At which biaxial strain in the (0001) plane does EuMg2Bi2 (P-3m1) attain a mean nearest-neighbour distance of 3.0375 Å, within 0.0020 Å? The question was addressed by a series of PBEsol calculations in VASP 6.6.1. The runs are restricted to the settings 0, +0.8, +1.6 and +2.4 %.

At +1.6 %, the first calculation yielded 3.0273 Å.

As the result is too low and stretching a crystal usually moves its atoms apart, the search was moved accordingly. With +2.4 %, 3.0386 Å was obtained.

The required value of 3.0375 Å is reproduced within the tolerance. No further settings were tried.

If exactly 3.0375 Å is required, interpolation between the runs gives a setting of about +2.322 %.